The question is which of 10 films with (100) faces has a work function of 4.65 eV, within 0.05 eV. The work function is calculated with PBE in GPAW 26.7.0, one candidate after the other. Earlier calculations provide the mean nearest-neighbour distance for all candidates, as listed here.

<table>
<tr><th>candidate</th><th>crystal structure</th><th>film</th><th>mean nearest-neighbour distance (Å)</th></tr>
<tr><td>NaCdAu2Ge2(100)</td><td>Imm2</td><td>6.4 Å</td><td>2.69</td></tr>
<tr><td>Nb2As3P(100)</td><td>C2/m</td><td>4.6 Å</td><td>2.60</td></tr>
<tr><td>CsO2(100)</td><td>I4/mmm</td><td>4.5 Å</td><td>1.89</td></tr>
<tr><td>MnGeSn(100)</td><td>P4/nmm</td><td>6.5 Å</td><td>2.57</td></tr>
<tr><td>FeCoN(100)</td><td>Pmn2_1</td><td>7.0 Å</td><td>1.86</td></tr>
<tr><td>BaAl4(100)</td><td>I4/mmm</td><td>4.6 Å</td><td>2.85</td></tr>
<tr><td>AlCu(100)</td><td>C2/m</td><td>12.9 Å</td><td>2.59</td></tr>
<tr><td>PdSi(100)</td><td>Pnma</td><td>5.6 Å</td><td>2.42</td></tr>
<tr><td>Li2Mg(100)</td><td>Cmcm</td><td>7.3 Å</td><td>2.82</td></tr>
<tr><td>AlSb(100)</td><td>–</td><td>14 Å, Sb at the surface</td><td>2.81</td></tr>
</table>

The choice follows a trend seen in earlier results for films with (100) faces. When the mean nearest-neighbour distance is larger, the work function is mostly smaller.

The search begins with CsO2(100), which gives 3.51 eV. This is too low. So a crystal with a smaller mean nearest-neighbour distance is next: FeCoN(100), with 1.86 Å. It gives 4.62 eV. This crystal is the match. The search took two runs.